The task was to determine at which biaxial strain in the (001) plane SiGeO4 (I4_1md) has a static permittivity of 11.34 to within 0.20. I answered it with r2SCAN runs in the unnamed code. The available settings are limited to -3, -1.5, 0, +1.5 and +3 %, and I have no runs at any other value.

The first run, at 0 %, gave 12.40. With the value too high and only one run done, I chose -1.5 % as a probe. It gave 11.33. The result lies within the tolerance of the target, so no further runs are needed.